We want to know at which biaxial strain in the (001) plane the Debye temperature of SiS2 (I-42d) reaches 346.9 K, within 1.0 K. We answer this with PBEsol calculations in Quantum ESPRESSO. Runs are available at -4.5, -3, -1.5 and 0 % and at no other settings.

A first calculation at 0 % returns 337.5 K.

With the starting setting at the edge of what is available and its result below the target, the search can only proceed in one direction. It moves to −1.5 %, where the calculation returns 341.0 K.

From the last two results, a linear estimate places the target at roughly −4.0 %. The run at −4.5 %, the nearest available setting, yields 356.6 K.

A straight line through the last two runs reaches the target at about −2.6 %. The nearest available setting is −3 %, which gives 347.0 K.

This is within the tolerance, so the search is complete.

For reference, the runs are listed below in the order in which they were made.

```
strain (%),elastic Debye temperature (K)
0,337.5
-1.5,341.0
-4.5,356.6
-3,347.0
```